Which of the crystals that contain gallium has the band gap I am after

I am searching 11 crystals that contain gallium for a band gap of 0.859 eV, within 0.080 eV, calculating one candidate at a time with PBE+SOC in GPAW 26.7.0. The structures are not relaxed at this level. I took them from a PBEsol relaxation done beforehand. I list the known mean atomic mass of every candidate here:

| candidate | structure | mean atomic mass (u) |
|---|---|---|
| Al2GaN3 | P3m1 | 27.6 |
| GaP | zinc blende | 50.3 |
| AlGa2As3 | Cc | 65.2 |
| GaIn2P3 | I-4m2 | 65.4 |
| GaInTe2 | P4/mmm | 109.9 |
| AlGaAsN | P3m1 | 46.4 |
| Ga2AsP | R-3m | 61.3 |
| Ga3AsP2 | Imm2 | 57.7 |
| GaIn2As3 | I-4m2 | 87.4 |
| GaN | zinc blende | 41.9 |
| Ga2InAs3 | I-4m2 | 79.8 |

From what I have seen before for crystals that contain gallium, the band gap tends to fall as the mean atomic mass rises. I pick candidates on that basis.

I started with GaN and got 1.879 eV. To bring the value down I chose AlGa2As3, whose mean atomic mass of 65.2 u is higher. Its result is 0.920 eV. AlGa2As3 meets the target with 0.920 eV, after two runs.